To find which of 11 crystals that contain indium reaches a density of states near the Fermi level of 0.286 states/eV per atom (within 0.010 states/eV per atom), candidates were run one by one with r2SCAN+rVV10 in VASP. Already available for all candidates is the mean atomic mass, shown below.

| candidate | mean atomic mass (u) |
|---|---|
| GaInTe2 (R-3m) | 109.9 |
| InB3As2N2 (P3m1) | 40.6 |
| In2BiSb (P4mm) | 140.1 |
| In2O (Pn-3m) | 81.9 |
| InAu (rock salt) | 155.9 |
| Ga3InSb3As (P3m1) | 95.5 |
| In3Au4Sn (Pmm2) | 156.4 |
| Ga2InSbN2 (Imm2) | 67.3 |
| LiIn2Pt (Heusler) | 107.9 |
| InCu3 (Cu3Au type) | 76.4 |
| In2B3PN4 (R3m) | 34.9 |

Earlier results for crystals that contain indium show that those with a higher mean atomic mass mostly have a higher density of states near the Fermi level. This guides the choice of candidates. Starting with InB3As2N2 gives a density of states near the Fermi level of 0.109 states/eV per atom. That is too low, so a crystal with a higher mean atomic mass is next: LiIn2Pt, with a mean atomic mass of 107.9 u. It gives 0.225 states/eV per atom. Linear estimate from the last two results: a mean atomic mass of about 143.3 u. The closest candidate left is In2BiSb, at 140.1 u, which yields 0.197 states/eV per atom. Against expectation, In2BiSb lands further from the target. Mean atomic mass alone does not decide the outcome, and the search goes on. Next, In3Au4Sn, picked for its higher mean atomic mass of 156.4 u because the last value was too low. It returns 0.290 states/eV per atom. That matches the target of 0.286 states/eV per atom, and the search ends after four runs.